The search covers 16 films with (100) faces. Target: an ionisation energy of 5.196 eV, within 0.200 eV. Each run is one HSE06@PBE calculation in GPAW 26.7.0 for one candidate. Before these calculations, the structures had been relaxed with PBE.

The table lists the band gap for each candidate. These values come from earlier calculations.

```
candidate	crystal structure	film	band gap (eV)
SiGe(100)	Pmna	4.0 Å, H-capped	2.705
Si3GeO8(100)	Cmmm	9.1 Å	4.825
SrAgSeF(100)	P4/nmm	10.5 Å	1.561
MgGeO3(100)	C2/m	11.6 Å	3.383
Al2GaAs3(100)	–	10 Å, As at the surface	1.505
Al4Ga2Sb3As3(100)	–	8 Å, Sb at the surface	1.215
Al3AsP2(100)	I-4m2	7.9 Å	2.014
Ag2IBr(100)	P4/nmm	4.3 Å	3.084
AlGa4P5(100)	Imm2	7.8 Å	2.029
AlGaTeO6(100)	P-42_1m	9.1 Å	2.735
Al2GaP3(100)	I-4m2	3.9 Å	3.017
Zn2CdS3(100)	I-4m2	5.9 Å	2.989
Pb5SeS4(100)	C2/m	6.2 Å	1.313
CaPbB4C4(100)	I422	5.4 Å	1.229
Si5Ge(100)	Imm2	3.9 Å, H-capped	2.870
MgBe2Pb2S5(100)	C2/m	12.9 Å	1.428
```

Among films with (100) faces, earlier results link band gap and ionisation energy: those with a larger band gap mostly have a higher ionisation energy. This helps us pick. We calculate CaPbB4C4(100) first. It gives 4.906 eV. Too low. We move to a larger band gap and pick MgBe2Pb2S5(100), whose band gap is 1.428 eV. This gives 5.836 eV. This is too high. So the next crystal should have a smaller band gap. We take Pb5SeS4(100), with band gap 1.313 eV. It gives 5.152 eV. The result is within the tolerance of the target. We have found the crystal.